# A screen of crystals that contain zirconium by minimum direct gap

We looked for a crystal among 8 crystals that contain zirconium whose minimum direct gap is 3.5 eV, with a tolerance of 0.1 eV. Each candidate was calculated in turn with LDA (VWN) in FLEUR MaX-R8.1. Before these calculations, the crystal structures had been relaxed with PBE+D3(BJ).

The table below lists the mean atomic mass of each candidate, which we already know.

| candidate | structure | mean atomic mass (u) |
|---|---|---|
| Zr2BrN2Cl | Pmm2 | 54.30 |
| ZrCl4 | P2/c | 46.60 |
| ZrS2 | CdI2 type | 51.78 |
| ZrSnS4 | P-3m1 | 56.36 |
| ZrHf3S8 | C2/m | 73.60 |
| ZrHfS4 | C2/m | 66.33 |
| ZrZnI6 | R3 | 114.75 |
| ZrHfS4 | P2/m | 66.33 |

Among crystals that contain zirconium, earlier results show that a smaller minimum direct gap is mostly found where the mean atomic mass is higher. This guided our choice. For ZrHf3S8, our first candidate, we get a minimum direct gap of 0.7 eV. That falls short of the target. Moving to a lower mean atomic mass, we tried ZrCl4 at 46.60 u, which gives 3.5 eV. That is close enough, so this is the one.